## AlFe2Mo (I4/mmm): control of the density of states near the Fermi level by variation of the biaxial strain in the (001) plane

The question addressed here is which biaxial strain in the (001) plane yields a density of states near the Fermi level of 0.823 states/eV per atom for AlFe2Mo (I4/mmm), within 0.005 states/eV per atom. It is answered by LDA calculations in GPAW. Structural relaxation was carried out with PBEsol before the calculations reported here. The set of settings for which runs are possible is limited to 0, +0.75, +1.5 and +2.25 %.

Starting at +1.5 %, the calculation yields 0.794 states/eV per atom.
The result falls short of the target. The direction of change cannot be inferred from one run alone, so a second run is made at +0.75 %. It gives 0.823 states/eV per atom.
Since the deviation from 0.823 states/eV per atom is within the tolerance, this setting was accepted and the search was terminated after two runs.